Using UPET 0.3.1 at the PET-MAD-S 1.6 level, we searched for the share of As replaced by P giving CaAgAs (P-62m) a mean nearest-neighbour distance of 2.84 Å, within 0.01 Å. The settings open to us are limited to 0, 33.3, 66.7 and 100 %.

We started at 100 %, which gives 2.77 Å. Starting from an extreme setting gave a value below the target. That leaves only the settings on one side, and 66.7 % comes next, at 2.78 Å. The result moved towards the target without reaching it. Going further, to 33.3 %, gives 2.81 Å. Since the last step did not go far enough, we went on to 0 %. It gives 2.84 Å. That meets the tolerance, and the search finishes after four runs.

All runs are collected in the following table, in the order in which they were performed.

```
share replaced (%)	mean nearest-neighbour distance (Å)
100	2.77
66.7	2.78
33.3	2.81
0	2.84
```